# Crystals that contain gallium: selecting by maximum zone-centre phonon frequency without LO shift

Which of these 9 crystals that contain gallium has a maximum zone-centre phonon frequency without LO shift of 329.99 cm⁻¹, within 4.00 cm⁻¹? Each candidate is calculated in turn, with r2SCAN+rVV10 in VASP 6.6.1. Earlier calculations give the mean nearest-neighbour distance of each candidate:

| candidate | structure | mean nearest-neighbour distance (Å) |
|---|---|---|
| Sc5GaN6 | P-62m | 2.077 |
| GaCuS2 | P4/mmm | 2.466 |
| GaIn3Sb4 | P-43m | 2.732 |
| Ga2SeS | P-6m2 | 2.393 |
| GaInTe2 | P6_3mc | 2.685 |
| GaInSe2 | P6_3mc | 2.557 |
| GaInSe3 | R3m | 2.499 |
| GaInTe2 | R3m | 2.685 |
| GaInSe2 | R3m | 2.557 |

Earlier results for crystals that contain gallium show a trend. Those with a larger mean nearest-neighbour distance mostly have a lower maximum zone-centre phonon frequency without LO shift. This guides the choice. Start with Sc5GaN6. Result: 654.85 cm⁻¹. Too high. Next comes a crystal with a larger mean nearest-neighbour distance, GaInSe2 (P6_3mc) (2.557 Å). Result: 270.28 cm⁻¹. The last two results define a straight line. It meets the target near a mean nearest-neighbour distance of 2.482 Å. Closest left: GaCuS2, at 2.466 Å, giving 323.84 cm⁻¹. The value falls short. The choice moves to a smaller mean nearest-neighbour distance: Ga2SeS, at 2.393 Å. It gives 352.21 cm⁻¹. Summary of the search. Expected range of the mean nearest-neighbour distance: 2.393 Å to 2.466 Å. Untried candidates in that range: none. Closest result: GaCuS2, with 323.84 cm⁻¹. The search ends without finding the wanted crystal.